For AlCu (P4/mmm), the biaxial strain in the (110) plane giving a volume per atom of 12.7 Å³ within 0.1 Å³ is searched for, using PBEsol as implemented in SIESTA. The settings considered here are restricted to -2, -1, 0, +1 and +2 %.

Starting at 0 %, the calculation gives 13.1 Å³. It is known that stretching a crystal usually gives it more volume. With the current value too high, the calculation was therefore repeated at −2 %, which yielded 12.7 Å³. The result is therefore sufficiently close to the target of 12.7 Å³, and no further runs were needed.